The question is at which biaxial strain in the (001) plane the band gap of Bi2SeO2 (I4/mmm) reaches 0.70 eV, within 0.02 eV. Calculations with r2SCAN in GPAW are used to answer it. Structural relaxation was carried out separately, with PBEsol, before the present calculations. Only the settings 0, +0.75, +1.5 and +2.25 % were available for the calculations.

A first calculation was made at 0 %. It gave 0.91 eV. Because the first run was made at the extreme setting and its result was too high, the search can proceed in one direction only. The run at +1.5 % followed and gave 0.70 eV. The result agrees with the target of 0.70 eV within the tolerance, so no further runs are needed. The search took two runs.